Among 16 crystals of three elements, I searched for one with a density of 4.724 g/cm³, within 0.300 g/cm³. The calculations used r2SCAN+rVV10 in VASP, one candidate per run. The candidates and their known mean atomic mass:

| candidate | structure | mean atomic mass (u) |
|---|---|---|
| Si3GeC4 | Pmm2 | 25.62 |
| CdPbTe2 | P-6m2 | 143.70 |
| SrTiO3 | R3m | 36.70 |
| GeBi2I2 | R-3m | 148.88 |
| AlBAs2 | P-3m1 | 46.91 |
| GeSnSe2 | P2_1/m | 87.32 |
| InAuO2 | R-3m | 85.95 |
| GeSb2Te4 | R3m | 118.08 |
| MoSeS | Pm | 68.99 |
| CrTeO6 | Amm2 | 34.45 |
| GeSnO4 | P-3m1 | 42.56 |
| FeNi2Pt | Pmmm | 92.08 |
| ZnBeS2 | P3m1 | 34.63 |
| Al2PN | P-4m2 | 24.74 |
| HfSiN2 | P4/mmm | 58.65 |
| AlBSb2 | Amm2 | 70.33 |

Earlier results for crystals of three elements show that those with a higher mean atomic mass mostly have a higher density. I used that to choose among the candidates. I started with AlBSb2, which gives 5.169 g/cm³. The value is too high. Next came HfSiN2, with a lower mean atomic mass of 58.65 u. That gives 8.855 g/cm³. With HfSiN2, the rule of thumb failed. Other factors besides mean atomic mass matter here. Since the value is too high, the next candidate has a lower mean atomic mass: Al2PN, with 24.74 u. Result: 2.795 g/cm³. A straight line through the last two results puts the target at a mean atomic mass of about 35.53 u. ZnBeS2 comes nearest among those left, at 34.63 u. It gives 3.413 g/cm³. The last two results, on a straight line, reach the target at a mean atomic mass near 55.61 u. Among the candidates left, AlBAs2 is nearest with 46.91 u. It comes out at 4.907 g/cm³. This is the one. The search among the crystals stops here.